MgZnCdO3 (P3m1): setting the volume per atom by means of biaxial strain in the (0001) plane

At which biaxial strain in the (0001) plane does MgZnCdO3 (P3m1) attain a volume per atom of 10.626 Å³, within a tolerance of 0.030 Å³? Calculations with PBEsol in VASP 6.6.1 are used to answer this. Calculations are available only at the following settings: -3, -2, -1 and 0 %.

The first run, at 0 %, gives 10.679 Å³. With the value too high, the relation that stretching a crystal usually gives it more volume determines the side on which to continue. The run at −2 % returns 10.412 Å³. With the target bracketed by −2 % and 0 %, the setting −1 % between them is chosen next. The result is 10.546 Å³. No available setting reproduces 10.626 Å³ within the tolerance. The neighbouring settings −1 % and 0 % bracket the target, and the better of them, 0 %, gives 10.679 Å³. A straight line through both results reaches the target at approximately −0.4 %.

A complete record of the runs described above, in the order of execution, is given below.

| strain (%) | volume per atom (Å³) |
|---|---|
| 0 | 10.679 |
| −2 | 10.412 |
| −1 | 10.546 |